Finding the biaxial strain in the (100) plane at which CoNiPt2 (Cmmm) reaches a given density

Using LAMMPS and EAM, we sought the biaxial strain in the (100) plane at which the density of CoNiPt2 (Cmmm) comes to 16.37 g/cm³, with a tolerance of 0.02 g/cm³. We can run at -0.75, 0, +0.75 and +1.5 % and at no other setting.

The run at −0.75 % comes first and gives 16.64 g/cm³. The value so far is too high. Since stretching a crystal usually lowers its density, the next setting is +0.75 %, which gives 16.42 g/cm³. The last step went the right way but not far enough, so the next run is at +1.5 %. It gives 16.31 g/cm³. The search ends without a match. The target, 16.37 g/cm³, lies between the results for the neighbouring settings +0.75 % and +1.5 %, yet both miss it by more than the tolerance. +0.75 % comes closest, at 16.42 g/cm³. Linear interpolation puts the target near +1.09 %.